Task: find the pressure at which Na2O (antifluorite) has a longitudinal speed of sound of 6.8 km/s (tolerance 0.1 km/s). Method: PET-OMAD-S, in UPET 0.3.1. Runs can be made only at 0, 2.5, 5 and 7.5 GPa.

First result, at 2.5 GPa, is 6.4 km/s. Since the value is too low and one run cannot show the direction, the next run is at 5 GPa. It gives 6.6 km/s.

Estimate (straight line, last two runs): 7.5 GPa. Available setting closest to it: 7.5 GPa, with 6.8 km/s. The target is 6.8 km/s, and this result is within the tolerance. Total: three runs.